I looked for a crystal among 14 crystals of three elements whose volume per atom is 16.7 Å³, allowing 0.6 Å³ either way, using PBEsol in Quantum ESPRESSO on one candidate at a time. Below are the candidates with their known mean atomic mass.

```
candidate,structure,mean atomic mass (u)
BaTiO3,P4mm,47
SrTiO3,cubic perovskite,37
SrMgSe2,R-3m,67
InB2N3,P3m1,30
GaAl3As4,Cm,56
Ti2AlMo,Heusler,55
FeNi2Rh,F-43m,69
ZnPbS2,P-4m2,84
ScBiO3,R3m,60
ZrHfSi2,P2_1/m,81
Hf3GeO8,R-3,61
GaInO2,R3m,54
Ga4AsP3,P-43m,56
InAg3S2,Ibam,84
```

The choice is guided by earlier results for crystals of three elements, where a higher mean atomic mass has mostly come with a larger volume per atom.

1. My first calculation is for FeNi2Rh. The result is 11.7 Å³.
2. Too low, so I move to a higher mean atomic mass and pick InAg3S2 (84 u). The result is 24.2 Å³.
3. Drawing a straight line through the two most recent results, the target corresponds to a mean atomic mass of roughly 75 u. Of the candidates left, ZrHfSi2 (81 u) is nearest, and its result is 17.0 Å³.

I stopped here, since this crystal fits the target of 16.7 Å³.